This example searches among 13 crystals of space group R3m. The goal is a minimum direct gap of 1.372 eV, within 0.060 eV. Each run calculates one candidate with PBEsol in VASP. We already know the mean nearest-neighbour distance of every candidate from earlier calculations. The values are as follows.

| candidate | mean nearest-neighbour distance (Å) |
|---|---|
| Zn3Cd2S5 | 2.36 |
| AlAgS2 | 2.39 |
| Zn3Cd2Te5 | 2.67 |
| Cd3PbS4 | 2.56 |
| Ge4Sn3Te3Se4 | 2.85 |
| Y2Pd2SiTe | 2.70 |
| MgSiN2 | 1.78 |
| HgPb3Se4 | 2.80 |
| K4HgCS | 2.70 |
| CaSnNCl | 2.47 |
| Zn3Cd2Se5 | 2.48 |
| GaBSbAs | 2.22 |
| KNaNb2O6 | 2.05 |

Among crystals of space group R3m, a larger mean nearest-neighbour distance mostly goes with a smaller minimum direct gap. This is known from earlier results, and it guides our choice.

Start with KNaNb2O6. Its minimum direct gap is 2.160 eV.

This is too high. So we pick a crystal with a larger mean nearest-neighbour distance: CaSnNCl, with 2.47 Å. It gives 1.852 eV.

Too high. We move to a larger mean nearest-neighbour distance and choose Y2Pd2SiTe (2.70 Å). This gives 0.535 eV.

A linear estimate from the last two results gives a mean nearest-neighbour distance of about 2.55 Å. Among the crystals left, Cd3PbS4 is nearest, at 2.56 Å. There we get 1.414 eV.

This crystal meets the target of 1.372 eV. We stop after four runs.